Here the biaxial strain in the (001) plane serves as the setting to be tuned. The goal is a strain normal to the plane of 1.0 % for ZnSnAs2 (I-42d), within 0.1 %, as calculated with PET-MAD-S 1.6 in UPET. Only the settings -1, -0.5, +0.5 and +1 % are accessible in the calculations.

The search begins at +0.5 %, which gives -0.5 %. The value obtained so far was too low. It is known that a crystal that is stretched in a plane usually gets thinner across it. The next run therefore used -0.5 %, on the side this points to. It gave 0.5 %. A linear estimate from the last two results points to about -1.00 %. The run at -1 %, the closest available setting, gives 1.0 %. This value is within the tolerance. The search ends after three runs.